## Strain along [100] under uniaxial stress and the mean nearest-neighbour distance of Si5Sn3 (Cmm2): locating a target value

We want the mean nearest-neighbour distance of Si5Sn3 (Cmm2) to be 2.446 Å, within 0.001 Å. The question is which strain along [100] under uniaxial stress gives this. Calculations with LDA in CP2K 2026.2 answer it. A calculation is possible at -2, -1, 0, +1 and +2 %, but at no other setting.

The first run is at +2 %. It gives 2.452 Å.

The value so far is too high. We know that stretching a crystal usually moves its atoms apart. So the next setting is +1 %, on the side this points to. It gives 2.449 Å.

Draw a straight line through the last two results. It meets the target near 0.0 %. We run at 0 %, the closest setting. The result is 2.446 Å.

This value is close enough to the target of 2.446 Å. The search stops here.

The table below lists all runs described above, in the order in which they were made.

```
strain (%),mean nearest-neighbour distance (Å)
2,2.452
1,2.449
0,2.446
```